I looked for a crystal among 9 crystals of space group Cmce with a volume per atom of 28.8 Å³, give or take 0.7 Å³. Each candidate was calculated in turn with r2SCAN in the unnamed plane-wave code. The candidates, with their known mean atomic mass:

| candidate | mean atomic mass (u) |
|---|---|
| LaSO | 62 |
| In | 115 |
| Sr2SnO4 | 51 |
| Ba4P2O | 90 |
| BeInN | 46 |
| Ga | 70 |
| Ba4Ti2PtO10 | 59 |
| Ca2PN3 | 26 |
| LaSb2 | 127 |

For crystals of space group Cmce, earlier results point to a pattern: a higher mean atomic mass usually comes with a larger volume per atom. That is what I went by here. The first candidate is Ba4Ti2PtO10, and its volume per atom comes out as 15.0 Å³. To bring the value up I chose In, with a higher mean atomic mass (115 u). It gives 28.9 Å³. That is close enough to 28.8 Å³, so the search ends with this crystal.